Candidates for a given density among crystals of three elements

The question addressed is which of 13 crystals of three elements has a density of 6.42 g/cm³, within 0.20 g/cm³. The density is calculated one candidate at a time with HSE06 in VASP 6.6.1.

The mean atomic mass of each candidate is already known and is listed below.

```
candidate	structure	mean atomic mass (u)
B2AsN	P-4m2	27.64
CuScO2	R-3m	35.12
KTaO3	Cmmm	53.61
Li2MoO4	spinel	24.83
AlAgS2	I-42d	49.74
Pb2Bi2O7	Fd-3m	85.85
Li3BiO4	I-43m	36.72
SrSnO3	R-3c	50.87
HfCdO3	R-3	67.78
GaInN2	R-3m	53.14
VAgO3	R-3	41.36
B2PN	P-4m2	16.65
TiSiO4	I-4	23.32
```

Among crystals of three elements, a higher mean atomic mass has mostly been found together with a higher density in earlier results. The choice of the next candidate is guided by this.

A first calculation was made for CuScO2, giving 4.53 g/cm³. The value is too low. The search moves to a higher mean atomic mass. For SrSnO3, with 50.87 u, the result is 6.37 g/cm³. This is the crystal that was looked for, and no further candidates are examined. In total, two runs were required.